### Searching among crystals that contain titanium for a crystal with a prescribed minimum direct gap

The task is to identify, among 13 crystals that contain titanium, a crystal whose minimum direct gap equals 3.034 eV within 0.100 eV. Calculations are performed with optB88-vdW in CP2K for one candidate at a time.

Already available for every candidate is the mean atomic mass, listed in the following table.

```
candidate  structure  mean atomic mass (u)
BaTiS3          P3m1                  56.3
Ti2CO2         I-4m2                  27.9
TiO2        P4_2/nmc                  26.6
TiSi2O6         C222                  22.2
PbTiO3      P6_3/mmc                  60.6
Hf2TiSiO8      I-4m2                  46.7
ZrTiPb2O6       P4mm                  64.9
PbTiO3          I4/m                  60.6
BaTiSe3         P3m1                  84.4
Ti2BrN2Cl       Pmm2                  39.9
TiZnF6           R-3                  28.4
SrCaTi2O6      I-42m                  31.9
ZrHfTi2S8       P3m1                  51.8
```

Earlier results for crystals that contain titanium show that those with a higher mean atomic mass mostly have a smaller minimum direct gap, and this guides the choice of the next candidate. The first candidate is BaTiS3, for which the minimum direct gap comes out as 0.808 eV. The result is below the target, so we continue with TiO2, a candidate with a lower mean atomic mass (26.6 u), and obtain 2.470 eV. Because the last result is too low, we move to TiSi2O6, whose mean atomic mass of 22.2 u is lower. The calculation yields 4.159 eV. In total, three runs were carried out, and the search ends without locating the wanted crystal. From the trend in the results and the guiding rule, its mean atomic mass ought to lie between 22.2 u and 26.6 u, but the remaining candidates all fall outside this window. The nearest value found belongs to TiO2 and amounts to 2.470 eV.